Finding the biaxial strain in the (001) plane at which IrRu3O8 (C2/m) reaches a set in-plane stress

This search varies the biaxial strain in the (001) plane for IrRu3O8 (C2/m). The target in-plane stress is -4.281 GPa, within 0.500 GPa. Each run is a calculation with PBEsol in VASP. The available settings are -1.5, -0.75, +0.75 and +1.5 %. No other setting can be run.

The first run, at +1.5 %, gives 4.739 GPa.

The value so far is too high. Since more stretching needs more tensile stress, the next setting is -0.75 %. It gives -2.171 GPa.

From the last two runs, a straight line puts the target at about -1.44 %. At -1.5 %, the closest setting, the run gives -4.513 GPa.

The result is close enough to the target. No further run is needed.